Goal: a band gap of 5.163 eV for RbClO4 (F-43m), within 0.005 eV, by choice of biaxial strain in the (001) plane. The runs are done with PBE in Quantum ESPRESSO. The calculations can be set up for the following settings and no others: -1.2, 0, +1.2 and +2.4 %.

Starting at 0 % gives 5.196 eV. Too high, but a single point does not tell the direction. The second run, at -1.2 %, gives 5.221 eV. A straight line through the last two runs reaches the target at about +1.6 %. The nearest available setting is +1.2 %, which gives 5.160 eV. The value is close enough to the target, so the search ends after three runs.